## Finding the biaxial strain in the (001) plane at which CdZnS2 (P-4m2) attains a chosen elastic constant C33

At what biaxial strain in the (001) plane does CdZnS2 (P-4m2) reach an elastic constant C33 of 99.3 GPa, within 2.0 GPa? I addressed this with a series of PBEsol calculations in Quantum ESPRESSO. Calculations can be carried out only at the following settings: -2.4, -1.2, 0, +1.2 and +2.4 %.

The first run, at 0 %, gave 92.6 GPa. With the result below the target and no direction yet known, I tried -1.2 % next, which gave 100.4 GPa. The result agrees with the target within the tolerance, and the search was complete after two runs.